The share of In replaced by Al is sought at which In2PO5 (P-1) has a density of 4.22 g/cm³ within 0.10 g/cm³. Each run is a PBEsol calculation in VASP. Calculations are available only at 0, 25, 50, 75 and 100 %.

First run: 0 %, with 5.64 g/cm³. The first run used an extreme setting and gave a value that is too high, which leaves settings on one side only. The next is 25 %, giving 4.99 g/cm³.

By a straight line through the last two results, the target lies at about 55 %. Run at the nearest setting, 50 %: 4.57 g/cm³. A linear estimate from the last two runs puts the target near 71 %. The closest setting available is 75 %, which gives 4.20 g/cm³. The result is within the tolerance, so the search stops here, after four runs.